Search among crystals of space group C2/m for a crystal with a given mean nearest-neighbour distance

Among 13 crystals of space group C2/m, we look for one with a mean nearest-neighbour distance of 2.13 Å within 0.04 Å, calculating candidates one at a time with r2SCAN in VASP. Each candidate's mean atomic mass, already known, is listed in the table.

| candidate | mean atomic mass (u) |
|---|---|
| ZrTi2VC4 | 35.7 |
| AlGa2Sb3 | 88.6 |
| Hf2TaNb2C5 | 78.4 |
| Sc8TeSe7 | 65.0 |
| YAl2Cu3O6 | 35.8 |
| Na2IrO3 | 47.7 |
| Mg2GeSnO6 | 33.6 |
| Ta2Nb3C5 | 70.1 |
| Cd8Se5S3 | 86.9 |
| HfSi3O8 | 32.6 |
| Tl2CO3 | 78.1 |
| NiCu5 | 62.7 |
| Zn4Te2SeS | 78.5 |

Since earlier results for crystals of space group C2/m show that a higher mean atomic mass mostly goes with a larger mean nearest-neighbour distance, the choice follows this trend.

For the first candidate, YAl2Cu3O6, the mean nearest-neighbour distance is 1.89 Å. Since the result is too low, we turn to a higher mean atomic mass and take Na2IrO3 (47.7 u). It gives 2.12 Å. The search therefore ends here, with this crystal as the one sought.